The question is at which thickness of a film with (10-10) faces the ionisation energy of AlP (wurtzite) reaches 5.827 eV, within 0.003 eV. It is answered by calculations with LDA in VASP 6.6.1. At settings other than 6.6, 10, 13.3 and 16.6 Å, no runs could be done.

Starting at 6.6 Å, one obtains 5.901 eV. The first run was made at one end of the available range of settings, and its value was too high. Only settings on one side therefore remain, and the next run, at 13.3 Å, gives 5.825 eV. Since this value satisfies the tolerance, the search terminates after two runs.